At which biaxial strain in the (100) plane does the band gap of AlGa7As8 (Cm) reach 1.055 eV, within 0.020 eV? We answer this with HSE06@PBE calculations in GPAW. The crystal structures were relaxed beforehand with PBE. Runs can be performed at -2, -1, 0 and +1 %, but not at any intermediate setting.

At 0 %, the first result is 0.975 eV. The result falls short of the target, and with one point the direction is unclear. At -1 % we obtain 1.053 eV. This matches the target of 1.055 eV within the tolerance, so the search ends.